This section finds the pressure that gives GaPO4 (P3_121) a lattice parameter a of 4.658 Å, within 0.020 Å. All runs used LDA as implemented in VASP. Only 0, 4, 8 and 16 GPa are available as settings for the runs.

The first run, at 0 GPa, gives 4.831 Å. The current result is too high. Because pressure usually shortens the lattice parameters, the search moved to 4 GPa, which gave 4.662 Å. The target was 4.658 Å, and this result is within the tolerance. The search ended after two runs.